In this exercise we look among 11 films with (100) faces for one with an electron affinity of 4.4 eV, within 0.1 eV. The electron affinity is calculated for one candidate at a time with MS2 in GPAW 26.7.0. The structures entering these calculations come from an earlier relaxation with PBEsol.

Earlier calculations already give the band gap for each candidate, as listed in the following table.

| candidate | crystal structure | film | band gap (eV) |
|---|---|---|---|
| AlGa2As2N(100) | I-4m2 | 3.7 Å | 0.630 |
| ZrTiO4(100) | C2/m | 12.1 Å | 3.472 |
| Al4GaP5(100) | I-4 | 17.3 Å | 1.153 |
| Ga3AsP2(100) | I-4m2 | 3.9 Å | 1.971 |
| ZnO(100) | P4_2/mnm | 11.0 Å | 0.987 |
| GeTe(100) | – | 12 Å, Ge at the surface | 0.440 |
| LaCuTeO(100) | P4/nmm | 8.3 Å | 1.198 |
| Sc2O3(100) | C2/m | 11.3 Å | 4.223 |
| Rb3Tl2AuS3(100) | – | 10 Å, Tl at the surface | 0.233 |
| SiO2(100) | rutile | 10.5 Å | 5.262 |
| RbAuS(100) | – | 10 Å, Au at the surface | 2.240 |

The choice of candidates is guided by earlier results for films with (100) faces, in which a larger band gap mostly comes with a smaller electron affinity. We start with SiO2(100), whose electron affinity comes out as 3.6 eV. The result lies below the target. Following the rule of thumb, we pick a crystal whose band gap is smaller, namely ZrTiO4(100) (3.472 eV), and obtain 4.0 eV. A straight line through the last two results puts the target at a band gap of about 1.682 eV. Of the candidates left, Ga3AsP2(100) is closest, at 1.971 eV. It gives 3.5 eV. Against our expectation, the result for Ga3AsP2(100) moved away from the target, a reminder that the band gap is only a rough guide. The search continues. Since we are below the target, the next candidate should have a smaller band gap. We choose GeTe(100), whose band gap is 0.440 eV, and get 3.8 eV. Because the value is below the target, we look for a smaller band gap and take Rb3Tl2AuS3(100) (0.233 eV). Its result is 4.4 eV. This is the crystal we wanted, found after five runs.